This search covers 11 crystals of four elements. The aim is a minimum direct gap of 2.3 eV, with a tolerance of 0.1 eV, and the minimum direct gap is computed with MS1 in VASP 6.6.1 for one candidate at a time. We did not relax the structures with the same method. They had been relaxed with HSE06 before these calculations. The following table lists the mean atomic mass of each candidate, known before the search.

| candidate | structure | mean atomic mass (u) |
|---|---|---|
| BaZrAl2O6 | R32 | 37.9 |
| BaTiAl2O6 | R32 | 33.5 |
| Zn2Cd2SeS3 | R3m | 66.3 |
| Mg2Zn2SeS3 | R3m | 44.3 |
| AlCu2BS4 | I-4 | 36.6 |
| Sr2ZrSnO6 | P4/mmm | 48.1 |
| BaHfAl2O6 | R32 | 46.6 |
| Zn2Hg2SeS3 | R3m | 88.4 |
| Cd2SiSnP4 | I-4 | 61.9 |
| CdCu2SiTe4 | Ama2 | 97.2 |
| ZrGe2SnO6 | P4/mmm | 45.1 |

We let earlier results guide the search. For crystals of four elements, those with a higher mean atomic mass have mostly shown a smaller minimum direct gap. Our first calculation was for ZrGe2SnO6. Its minimum direct gap is 1.8 eV. This falls short of the target. A candidate with a lower mean atomic mass is needed, and AlCu2BS4, with a mean atomic mass of 36.6 u, gives 2.2 eV. With this value inside the tolerance, the search is complete and this crystal is the answer.